Which of 9 crystals that contain fluorine has a maximum zone-centre phonon frequency without LO shift of 502.9 cm⁻¹, within 20.0 cm⁻¹? The maximum zone-centre phonon frequency without LO shift is calculated with PBEsol+D3 in SIESTA, one candidate at a time.

Before any calculation, the mean atomic mass of every candidate is at hand:

| candidate | mean atomic mass (u) |
|---|---|
| Ag2SiF6 (Fm-3m) | 39.8 |
| KPbF3 (cubic perovskite) | 60.7 |
| BaIF (P4/nmm) | 94.4 |
| CsF (rock salt) | 76.0 |
| ZnCdF4 (Cmmm) | 42.3 |
| CaF2 (fluorite) | 26.0 |
| BaF2 (fluorite) | 58.4 |
| Mg3PbF8 (Pm-3m) | 36.0 |
| Li4NF (I4_1/a) | 10.1 |

In earlier results for crystals that contain fluorine, those with a higher mean atomic mass mostly had a lower maximum zone-centre phonon frequency without LO shift. This rule shapes which candidate comes next.

The first candidate is Ag2SiF6. Its maximum zone-centre phonon frequency without LO shift comes out at 715.6 cm⁻¹. The result is too high. The next pick is KPbF3, with a higher mean atomic mass of 60.7 u. It returns 270.2 cm⁻¹. The last two results define a straight line. It reaches the target at a mean atomic mass of roughly 49.8 u. ZnCdF4, at 42.3 u, is the nearest candidate left, and it gives 503.6 cm⁻¹. That result is close enough to the target of 502.9 cm⁻¹. The search ends with this crystal.